Which of 8 crystals that contain calcium has an electronic permittivity of 2.2, within 0.1? This is found by calculations with PBEsol in VASP, one candidate at a time.

Earlier work provides band gap for each candidate, as listed in the following table.

| candidate | band gap (eV) |
|---|---|
| Ca3MgF8 (Pm-3m) | 6.402 |
| CaTi2PbO6 (Pmm2) | 2.339 |
| Ca2BiI (P3m1) | 1.443 |
| CsCaBr3 (P6_3/mmc) | 4.101 |
| CaSnO3 (cubic perovskite) | 1.666 |
| Ba2CaWO6 (I4/m) | 2.902 |
| SrCa3Te4 (Pm-3m) | 1.403 |
| Ca4SO3 (Pm-3m) | 2.749 |

It has been found for crystals that contain calcium that, where the band gap is larger, the electronic permittivity is mostly lower. This guides the search.

A first calculation is made for SrCa3Te4. It gives 6.7. The value is too high. The next candidate, Ca3MgF8, has a larger band gap (6.402 eV). For it, 2.3 is obtained. The crystal sought has therefore been found.